Which of 13 crystals that contain sulfur has a band gap of 1.317 eV, within 0.090 eV? The band gap is calculated with r2SCAN+D4 in VASP 6.6.1, one candidate at a time. The crystal structures were relaxed beforehand with PBEsol.

Known values of mean atomic mass for the candidates are listed below.

| candidate | mean atomic mass (u) |
|---|---|
| Zn2Cd3Se2S3 (Cm) | 72.21 |
| MgS (P6_3mc) | 28.18 |
| K7NaS4 (P-43m) | 35.41 |
| Mg4Te2SeS (Cm) | 57.93 |
| LiCdPS4 (I-4) | 39.79 |
| Zn3Hg2SeS4 (Imm2) | 80.45 |
| Li3SbS3 (R3c) | 34.11 |
| K3SbS3 (R3c) | 47.89 |
| Zn5SeS4 (R3m) | 53.41 |
| Na3SbS3 (R3c) | 40.99 |
| LiZnPS4 (I-4) | 33.08 |
| AlGaIn2S6 (P-6m2) | 51.87 |
| ZnCdHgS3 (P3m1) | 79.09 |

The choice is guided by earlier results for crystals that contain sulfur. In these, a higher mean atomic mass mostly accompanies a smaller band gap.

The first candidate is Na3SbS3. Its band gap comes out as 2.804 eV.

This is too high, so a crystal with a higher mean atomic mass is next: Zn2Cd3Se2S3, with 72.21 u. It gives 1.590 eV.

Joining the last two results by a straight line gives a mean atomic mass of about 79.23 u for the target. ZnCdHgS3, whose mean atomic mass is 79.09 u, is the nearest remaining choice and gives 0.973 eV.

No crystal was found. The mean atomic mass sought lies between 72.21 u and 79.09 u, according to the results obtained and the rule that directed the search. There is no untried candidate within these bounds. Of the crystals computed in three runs, Zn2Cd3Se2S3 came closest, with 1.590 eV.